For 14 crystals of four elements, the effective hole mass is calculated successively with PBE in GPAW 26.7.0 until one is found with a value of 0.970 mₑ, within 0.080 mₑ. The band gaps of the candidates are known from previous calculations and are given below.

| candidate | structure | band gap (eV) |
|---|---|---|
| Hf2SiGeO8 | R3m | 4.48 |
| Pb12TeSeS10 | C2/m | 0.36 |
| SrMgZnN2 | P2/c | 1.08 |
| YScAl2N4 | Pmm2 | 0.85 |
| HgSbAsO6 | P312 | 0.37 |
| ScAlGa2N4 | P2/m | 1.10 |
| La2YAl3O9 | Cmmm | 3.24 |
| ZrHfGe2O8 | I-4m2 | 3.98 |
| Al3GaSbAs3 | R3m | 0.59 |
| Li4SiGeTe6 | Cm | 0.79 |
| Zn2Pb2Se3S | Pm | 0.38 |
| Y2ScAlO6 | R-3 | 4.44 |
| Zn2CdHgS4 | P-42m | 0.91 |
| Sc2Al2InN5 | C2/m | 1.22 |

Earlier results for crystals of four elements show that those with a larger band gap mostly have a larger effective hole mass, and this tendency guides the choice of candidates.

The search begins with La2YAl3O9, for which the calculation gives 0.867 mₑ. This result is too low, so a crystal with a larger band gap is taken next: Y2ScAlO6, whose band gap is 4.44 eV. It gives 1.011 mₑ. With this value the search is complete, as this crystal meets the requirement.